This memo covers a search through 11 crystals that contain zirconium for a formation energy of -0.772 eV/atom, with a tolerance of 0.100 eV/atom. I run PBE calculations in GPAW on one candidate at a time. The table below lists the mean nearest-neighbour distance of each candidate from earlier calculations.

| candidate | mean nearest-neighbour distance (Å) |
|---|---|
| ZrNbC2 (P4/mmm) | 2.29 |
| ZrAu4S4 (I-42m) | 2.53 |
| Zr2Zn (I4/mmm) | 2.93 |
| ZrNbPb2O6 (R3m) | 2.15 |
| ZrTi3Si4 (Pm) | 2.52 |
| Zr2TeN (P4/mmm) | 2.69 |
| ZrTiMoN3 (Pm) | 2.11 |
| Mg2ZrSiO6 (R3) | 1.90 |
| Zr3HfO8 (I-42m) | 2.07 |
| Zr3TiS8 (Amm2) | 2.51 |
| Ba2SrZrTi2O9 (Cmmm) | 2.17 |

I picked the candidate using earlier results for crystals that contain zirconium, where the formation energy is mostly higher when the mean nearest-neighbour distance is larger.

1. I began with Mg2ZrSiO6. Its formation energy comes out as -2.831 eV/atom.
2. That is too low, so the next candidate should have a larger mean nearest-neighbour distance. I chose Zr3TiS8, whose mean nearest-neighbour distance is 2.51 Å. It gives -1.252 eV/atom.
3. A linear estimate from the last two results points to a mean nearest-neighbour distance near 2.70 Å. The closest remaining crystal is Zr2TeN, at 2.69 Å, which gives -0.093 eV/atom.
4. Linear estimate from the last two results: a mean nearest-neighbour distance of about 2.58 Å. Nearest remaining candidate: ZrAu4S4, with 2.53 Å. Result: -0.326 eV/atom.
5. The value lies above the target, which points to a smaller mean nearest-neighbour distance. The next candidate is ZrTi3Si4, with 2.52 Å, and it yields -0.792 eV/atom.

That matches the target of -0.772 eV/atom, and the search ends after five runs.